# Looking through crystals of space group C2 to match a required minimum direct gap

This search looked for a crystal among 11 crystals of space group C2 with a minimum direct gap of 4.26 eV, within 0.10 eV. The minimum direct gap was computed one candidate at a time, with r2SCAN+rVV10 in VASP 6.6.1. For the geometry, structures that had previously been relaxed with r2SCAN were used.

For all candidates, the mean atomic mass was already available, as shown in the table.

```
candidate     mean atomic mass (u)
Zr6TiGeO16                   38.49
K2TaNbO6                     44.80
Al2In4Sb3As3                 91.94
Rb2NaTi2AgO6                 41.13
Na2TaNbO6                    41.58
In4B2Sb3As3                  89.25
ZnIn4CdSe8                   90.63
ZnGa4CdSe8                   77.75
ZnAl4CdSe8                   65.53
TaNbAg2O6                    58.56
Lu3Y3Ta2O14                  62.61
```

For crystals of space group C2, earlier results had shown that a higher mean atomic mass mostly went with a smaller minimum direct gap. The next candidate was chosen with this in mind. The search began with ZnAl4CdSe8. Its minimum direct gap came out as 2.69 eV. To bring the value up, a candidate with a lower mean atomic mass was needed. The choice was Na2TaNbO6, at 41.58 u, and its result was 4.38 eV. A linear estimate based on the last two results gave a mean atomic mass of about 43.28 u. The closest remaining candidate, K2TaNbO6 at 44.80 u, gave 4.23 eV. Since this was close enough to 4.26 eV, this crystal was the one looked for and the search ended after three runs.